### Target formation energy among crystals that contain tantalum

Among 14 crystals that contain tantalum, we look for one with a formation energy of -2.24 eV/atom within 0.10 eV/atom. The formation energy is calculated for one candidate at a time with PBE in the unnamed plane-wave code. The mean atomic mass of each candidate is already known and is listed below.

| candidate | mean atomic mass (u) |
|---|---|
| TaGaGe2 (P6_3mc) | 99.0 |
| ZrHfTaN3 (P3m1) | 82.1 |
| HfTa2Nb2N5 (I4mm) | 79.6 |
| TaNb4P5 (R-3m) | 70.7 |
| ZrHf2TaNbN5 (Imm2) | 79.2 |
| TiTa2Nb2N5 (R3m) | 66.6 |
| TaMoN2 (P-3m1) | 76.2 |
| TiTa2SnO8 (I-42m) | 54.7 |
| Ba4TaNbAl2O12 (I4/mmm) | 53.5 |
| NaTaO3 (R-3) | 50.4 |
| Ta3NbO8 (P4/mmm) | 63.6 |
| HfTi2Ta2NbN6 (Pmm2) | 67.8 |
| YScTa2O8 (P2) | 52.0 |
| HfTi2TaSi4 (Pmmm) | 70.9 |

Among crystals that contain tantalum, a higher mean atomic mass mostly goes with a higher formation energy. This is known from earlier results. We use it to choose the next candidate.

Candidate 1 is NaTaO3. Its formation energy is -2.64 eV/atom. The value lies below the target. The next choice is TiTa2SnO8, with a higher mean atomic mass of 54.7 u. It gives -2.40 eV/atom. This result is too low, so the next candidate should have a higher mean atomic mass. It is Ta3NbO8, with a mean atomic mass of 63.6 u, and gives -2.29 eV/atom. This crystal is the one that was sought. Its value matches the target of -2.24 eV/atom within the tolerance.